Finding the thickness of a film with (11-20) faces that gives SiC (R-3m) the wanted mean nearest-neighbour distance

This part concerns SiC (R-3m). Using PBE calculations in GPAW, I search for the thickness of a film with (11-20) faces at which its mean nearest-neighbour distance is 1.679 Å, give or take 0.003 Å. I can only run calculations at the following settings: 4.6, 6.2, 7.7 and 9.3 Å.

My first calculation was at 4.6 Å. The result is 1.649 Å. First run: extreme setting, value too low. Remaining settings lie on one side. Run at 6.2 Å gives 1.680 Å. This result lies within the tolerance, and I ended the search at this point.